# Which pressure gives LiZnAs (half-Heusler) the wanted density

The goal is the pressure that brings the density of LiZnAs (half-Heusler) to 5.52 g/cm³, with a tolerance of 0.05 g/cm³. The runs use PBEsol in VASP 6.6.1. Our setup supports runs at 0, 4, 8, 12 and 16 GPa only.

At 4 GPa, the first calculation yields 5.09 g/cm³. The current result is too low, and pressure raises the density. The next run therefore uses 8 GPa and yields 5.34 g/cm³. A linear estimate from the last two runs puts the target near 10.9 GPa. We run at 12 GPa, the closest available setting, and obtain 5.55 g/cm³. This lies within the tolerance of the target, so the search ends here.